# Searching among crystals that contain strontium for a chosen elastic constant C13

Goal: find which of 12 crystals that contain strontium has an elastic constant C13 of 30 GPa, within 3 GPa. We calculate the elastic constant C13 one candidate at a time with PBE in GPAW. Earlier calculations give the formation energy for each candidate, listed in the table below.

| candidate | structure | formation energy (eV/atom) |
|---|---|---|
| BaSrHf2O6 | P4/mmm | -3.299 |
| Sr2TlAsI2 | P-6m2 | -1.169 |
| SrAgSeCl | P4/nmm | -1.419 |
| SrMgS2 | R-3m | -1.734 |
| SrC2 | I4/mmm | -0.061 |
| BaSrF4 | R-3m | -3.872 |
| Sr2TiPbO6 | P4mm | -2.355 |
| SrAgHSe | P4/nmm | -0.781 |
| SrMg2Bi2 | P-3m1 | -0.603 |
| Sr2AsH | P4/mmm | -0.850 |
| SrTi2SnO6 | P4/mmm | -2.640 |
| SrGe2 | I4/mmm | -0.179 |

Within crystals that contain strontium, earlier results show that a higher formation energy mostly means a lower elastic constant C13. The search relies on this rule for these crystals only.

We begin the search at SrTi2SnO6, which yields 109 GPa. Too high. We pick SrC2 with a higher formation energy of -0.061 eV/atom and obtain 16 GPa. Linear estimate: a formation energy of about -0.449 eV/atom. Nearest remaining candidate: SrMg2Bi2 (-0.603 eV/atom). Result: 18 GPa. We need a higher value and turn to Sr2TlAsI2, with a lower formation energy of -1.169 eV/atom. It returns 12 GPa. The result for Sr2TlAsI2 moves away from the target, against the rule of thumb. So the formation energy is not all that counts, and we continue. Since the value is too low, we try SrMgS2, which has a lower formation energy (-1.734 eV/atom). Result: 36 GPa. We fit a straight line to the last two results and find a formation energy of about -1.593 eV/atom. Among the rest, SrAgSeCl (-1.419 eV/atom) is nearest. It gives 28 GPa. This is the crystal we want, and the search ends.